For MnCoNi6 (P4/mmm), we vary the biaxial strain in the (001) plane until the in-plane stress matches 1.694 GPa to within 0.400 GPa, calculated with PET-OMat-S in UPET. No setting other than -1.6, -0.8, +0.8 and +1.6 % can be sampled.

A first calculation at −0.8 % returns −1.936 GPa.

+0.8 % is chosen next because the value is too low and more stretching needs more tensile stress. This run gives 1.716 GPa. With 1.716 GPa at +0.8 %, the target is reached. In total, two runs were needed.